Out of 10 crystals of space group Pmmn, the goal is one with a maximum zone-centre phonon frequency without LO shift of 169.56 cm⁻¹, within 20.00 cm⁻¹. Candidates are calculated one after another with r2SCAN in VASP.

Here are the volumes per atom of the candidates, taken from calculations done before:

```
candidate	volume per atom (Å³)
AlAg	16.31
NiSi	11.32
SnPbTeS	29.50
MgCdO2	11.31
AlNi	11.86
CaMgO2	11.61
TiTaC2	10.69
Ag3Sn	18.85
RuB2	8.98
AlCu	13.19
```

Looking at earlier results for crystals of space group Pmmn, the ones with a larger volume per atom mostly show a lower maximum zone-centre phonon frequency without LO shift, so the volume per atom serves as a guide in the choice.

The first candidate is TiTaC2, and its maximum zone-centre phonon frequency without LO shift comes out at 670.05 cm⁻¹.

We are above the target, so I chose SnPbTeS, which has a larger volume per atom (29.50 Å³). The calculation gives 167.79 cm⁻¹.

So this crystal is the one, found after two runs.